**Screening crystals that contain cadmium by longitudinal speed of sound**

Which of 8 crystals that contain cadmium has a longitudinal speed of sound of 3.50 km/s, within 0.06 km/s? This is found by calculations with PET-MAD-S 1.6+D3(BJ) in UPET 0.3.1, one candidate at a time.

The mean atomic mass of each candidate is available beforehand. It is shown here.

| candidate | structure | mean atomic mass (u) |
|---|---|---|
| CdCu4HgSn2Te8 | Amm2 | 114.09 |
| V2CdO6 | Fm-3m | 34.48 |
| BaCd2SeC | P3m1 | 90.63 |
| Cd3Hg2SeS4 | I-4m2 | 94.56 |
| Zn2CdHgS4 | R3m | 71.50 |
| CdSiAs2 | I-42d | 72.58 |
| Cs3Cd2PbF9 | P-3m1 | 66.78 |
| Ga2CdS4 | spinel | 54.30 |

It has been found for crystals that contain cadmium that, where the mean atomic mass is higher, the longitudinal speed of sound is mostly lower. This guides the search. The search begins with CdSiAs2. It gives 4.69 km/s. This is too high. So a crystal with a higher mean atomic mass is taken next: BaCd2SeC, with 90.63 u. It gives 3.98 km/s. The target is placed at a mean atomic mass of about 102.83 u by a straight line. The nearest candidate left is Cd3Hg2SeS4, with 94.56 u. It gives 3.54 km/s. This crystal is accordingly the one looked for, and no further crystals are examined.